For Zr2Hf3Ti2Si5 (C2), we seek the pressure at which the lattice parameter b comes to 8.438 Å within 0.006 Å, using PBEsol calculations in VASP 6.6.1. Calculations are available only at 0, 1.5, 3, 4.5 and 6 GPa, so the answer must be chosen from these settings.

The search begins at 0 GPa with a value of 8.472 Å. It is known that pressure usually shortens the lattice parameters. The present value is too high, so the search moves to 1.5 GPa and obtains 8.439 Å. With this result inside the tolerance, the search stops.